The minimum direct gap of MgTiO3 (R-3) is to be brought to 3.578 eV, within 0.004 eV, by adjusting the biaxial strain in the (0001) plane. All runs use PBEsol in GPAW. Prior to these calculations, all structures were relaxed using PBE. Calculations are available only at the following settings: -2, -1, 0, +1 and +2 %.

The first run, at 0 %, gives 3.560 eV. The first value lies below the target. To determine which way to proceed, a second calculation is made at +1 %, giving 3.530 eV. A linear estimate from the last two results places the target near -0.6 %. At -1 %, the closest setting available, the value is 3.579 eV. This meets the target within the tolerance. The search concludes after three runs.